Among 12 crystals that contain nitrogen, I looked for one with a band gap of 3.0 eV to within 0.1 eV, running WC in GPAW 26.7.0 on one candidate after the other. Before these calculations, the structures had been relaxed with PBEsol.

The table below gives the known mean atomic mass of each candidate.

| candidate | mean atomic mass (u) |
|---|---|
| TiCrN (P3m1) | 37.96 |
| ZnGe2SnN4 (Cm) | 48.17 |
| Y4InN5 (Immm) | 54.05 |
| NbMoN2 (R-3m) | 54.22 |
| RuMoN2 (P6_3/mmc) | 56.26 |
| Sc2GaN3 (Immm) | 33.61 |
| Zr2N2O (I4/mmm) | 45.29 |
| Ga4SbAsN2 (P3m1) | 62.95 |
| BeReN2 (P6_3/mmc) | 55.81 |
| Ga3SbPN (P3m1) | 62.65 |
| AlGa2N3 (I-4m2) | 34.74 |
| Si2N2O (Cmc2_1) | 20.04 |

Among crystals that contain nitrogen, a higher mean atomic mass has mostly gone with a smaller band gap in earlier results, so the next candidate is chosen accordingly.

For RuMoN2, the first candidate, the result is 0.0 eV.

The result is below the target, so I moved to a crystal with a lower mean atomic mass, namely Sc2GaN3 at 33.61 u. It gives 0.8 eV.

Since the value falls short, a candidate with a lower mean atomic mass comes next. That is Si2N2O (20.04 u), which gives 5.0 eV.

No hit this time. The computed values point to a mean atomic mass between 20.04 u and 33.61 u for the crystal we are after, and no remaining candidate sits in that range. Si2N2O came closest with 5.0 eV.